### Screening crystals that contain manganese by mean nearest-neighbour distance

Here is the search for a mean nearest-neighbour distance of 2.846 Å, within 0.030 Å, among 16 crystals that contain manganese. The mean nearest-neighbour distance was calculated for one candidate at a time, with SevenNet-0 in SevenNet. The mean atomic mass of every candidate is already known and is listed below.

| candidate | structure | mean atomic mass (u) |
|---|---|---|
| Sr2MnSnO6 | I4/m | 44 |
| VMn3In2B4 | Cm | 49 |
| MnSnBi2O6 | Cm | 69 |
| VMnAlCo | F-43m | 48 |
| MnGaNi2 | Heusler | 61 |
| MnNi5CuPt | Pmmm | 76 |
| HfMnIn2Si2 | P-3m1 | 87 |
| CaMnO2 | Pmmm | 32 |
| Mn3Fe3Ni2 | P4mm | 56 |
| MnAl4Cu | I422 | 38 |
| MnCoNiPt | Pmmm | 92 |
| MnFeCo9Pt | P3m1 | 70 |
| Ba2MnReSb4 | I-4m2 | 125 |
| MnCd2NiS4 | P3m1 | 58 |
| MnCo3B4 | Pm | 34 |
| Mn3Ga | P6_3/mmc | 59 |

Past results for crystals that contain manganese show the mean atomic mass and mean nearest-neighbour distance rising together for the most part, with a higher mean atomic mass generally meaning a larger mean nearest-neighbour distance. That shaped the order of the search.

MnCo3B4 was calculated first and gave a mean nearest-neighbour distance of 1.961 Å. Since the result is below the target, I picked Ba2MnReSb4, whose mean atomic mass is higher, at 125 u. It came out at 3.025 Å. With the result too high, I turned to HfMnIn2Si2, which has a lower mean atomic mass (87 u), and obtained 2.843 Å. This crystal fits the target, so no further candidates needed checking.